### Finding a crystal with a chosen band gap among crystals that contain germanium

There are 9 crystals that contain germanium to choose from. We want one whose band gap is 1.16 eV, within 0.20 eV, and we calculate one candidate at a time with r2SCAN in VASP 6.6.1. A different method, LDA, was used to relax the structures first. The mean atomic mass is already known for every candidate. It is listed below.

| candidate | structure | mean atomic mass (u) |
|---|---|---|
| Na2GeO3 | Cmc2_1 | 28 |
| Si2Ge5C | P3m1 | 54 |
| GeSn2N4 | P2_1/m | 52 |
| Si3GeO8 | C2 | 24 |
| Si5Ge3Sn4 | Cm | 69 |
| ScRuGe | P-62m | 73 |
| Hf2Ni2SiGe | Pmn2_1 | 96 |
| ZrGeO4 | Pmmn | 38 |
| RuGe | P2_13 | 87 |

Earlier results for crystals that contain germanium show that those with a higher mean atomic mass mostly have a smaller band gap. We use this to guide the choice.

We begin with Si5Ge3Sn4. Its band gap comes out as 0.00 eV.

That is too low, so next we pick a crystal with a lower mean atomic mass: Si2Ge5C, at 54 u. It gives 0.00 eV.

The result falls short of the target. So we look for a lower mean atomic mass and take ZrGeO4, with 38 u. Its result is 1.88 eV.

From the last two points, a straight line gives a mean atomic mass of about 44 u for the target. We pick GeSn2N4, whose mean atomic mass of 52 u is nearest, and obtain 1.21 eV.

We are now within the tolerance, so this is the crystal the search was meant to find.